This section describes a search among 11 crystals of three elements for a transverse speed of sound of 3.2 km/s, within a tolerance of 0.1 km/s. Each candidate was calculated in turn with PET-OMAD-S as implemented in UPET. Earlier calculations give the mean nearest-neighbour distance of every candidate. These values are collected in the table below.

\begin{tabular}{lr}
\hline
candidate & mean nearest-neighbour distance (Å) \\
\hline
Al2SbAs (P-3m1) & 2.700 \\
Pd4Si3Ge (Pm) & 2.446 \\
CaPb3S4 (Pm-3m) & 2.925 \\
TaW3N4 (Amm2) & 2.178 \\
IrMoO5 (Amm2) & 1.881 \\
AlB5N6 (P31m) & 1.588 \\
CuAu3Sn2 (Immm) & 2.725 \\
NaCaP (P-62m) & 2.883 \\
Zr2TiOs3 (P-3m1) & 2.730 \\
ScSbS2 (C2/c) & 2.555 \\
MgZnO2 (P-4m2) & 1.973 \\
\hline
\end{tabular}

Earlier results for crystals of three elements show that those with a larger mean nearest-neighbour distance mostly have a lower transverse speed of sound. We use this to guide the choice of candidates.

For the first candidate, Zr2TiOs3, the calculation yields a transverse speed of sound of 2.7 km/s.

Too low a value calls for a smaller mean nearest-neighbour distance. The next candidate is ScSbS2, at 2.555 Å, and it gives 1.9 km/s.

With ScSbS2, the result went the wrong way, which means the mean nearest-neighbour distance is not all that counts. We nevertheless continue the search. Since the result is too low, we moved to a smaller mean nearest-neighbour distance and calculated Pd4Si3Ge (2.446 Å), obtaining 2.6 km/s.

Since the result is too low, we moved to a smaller mean nearest-neighbour distance and calculated TaW3N4 (2.178 Å), obtaining 3.0 km/s.

The linear estimate based on the last two results is a mean nearest-neighbour distance of about 2.044 Å. We therefore calculated MgZnO2, whose mean nearest-neighbour distance of 1.973 Å is the closest among those left, and obtained 3.1 km/s.

That matches the target of 3.2 km/s, so this is the crystal sought, found after five runs.